The density of Si3Sn (P3m1) is to be brought to 3.545 g/cm³ (tolerance 0.010 g/cm³) by varying the biaxial strain in the (0001) plane. Each run uses GFN1-xTB in tblite 0.8.0. The calculations can be done at -2, -1, 0, +1 and +2 % and at no other settings.

First run at −2 %: 3.591 g/cm³. Value too high at this point. Because stretching a crystal usually lowers its density, the correction points toward −1 %. Run at −1 %: 3.542 g/cm³. The target was 3.545 g/cm³, and this result is within tolerance. Done.